Screening films with (100) faces for a crystal with a given ionisation energy

Among 15 films with (100) faces, we look for an ionisation energy of 6.274 eV, within 0.100 eV, by computing one candidate at a time with r2SCAN in the unnamed code.

Earlier calculations provide the mean nearest-neighbour distance of each candidate, listed in the following table.

```
candidate       crystal structure    film  mean nearest-neighbour distance (Å)
Sr2TaGaO6(100)               I4/m   8.3 Å                                 2.02
Li2GeO3(100)               Cmc2_1   9.7 Å                                 1.79
LiLaTiO4(100)              P4/nmm   5.6 Å                                 2.00
Sr2MgSb2(100)              Cmc2_1   7.1 Å                                 2.99
SiGeN2O(100)                 P2_1   4.8 Å                                 1.65
TeO2(100)              P2_12_12_1   4.3 Å                                 1.89
ZnGeO3(100)                  Pnma   7.6 Å                                 1.86
Sc4AlN5(100)                 I4/m  10.4 Å                                 2.09
CaRuO3(100)                  Pnma   5.5 Å                                 1.97
BaY2NiO5(100)                Immm   3.7 Å                                 2.17
PaSb2(100)                 P4/nmm   8.6 Å                                 3.04
Ca2PtO4(100)                 Pbam   8.6 Å                                 2.09
ZnP2(100)                  Pna2_1  13.8 Å                                 2.23
Pb3O4(100)                   Pbam  10.2 Å                                 2.22
CoP2(100)                  P2_1/c  10.1 Å                                 2.17
```

The choice of candidates follows a trend seen in earlier results for films with (100) faces. In these, a larger mean nearest-neighbour distance usually comes with a lower ionisation energy.

Our first calculation, for LiLaTiO4(100), gives 4.750 eV. A smaller mean nearest-neighbour distance should raise the result, so we calculate SiGeN2O(100), with 1.65 Å, and find 7.114 eV. From a straight line through the two most recent results, the target corresponds to a mean nearest-neighbour distance of about 1.77 Å. The closest remaining crystal is Li2GeO3(100) (1.79 Å), with a result of 6.461 eV. A straight line through the last two results puts the target at a mean nearest-neighbour distance of about 1.83 Å. Of the remaining candidates, ZnGeO3(100) comes closest (1.86 Å) and gives 6.901 eV. With ZnGeO3(100), the value moves the wrong way, which shows that factors besides the mean nearest-neighbour distance matter. We proceed with further candidates. Since the result is too high, the next candidate has a larger mean nearest-neighbour distance. CaRuO3(100) (1.97 Å) gives 4.401 eV. A linear estimate from the last two results places the target near a mean nearest-neighbour distance of 1.89 Å. The nearest remaining candidate, TeO2(100) with 1.89 Å, yields 6.274 eV. The value matches the target of 6.274 eV within the tolerance, so this crystal ends the search after six runs.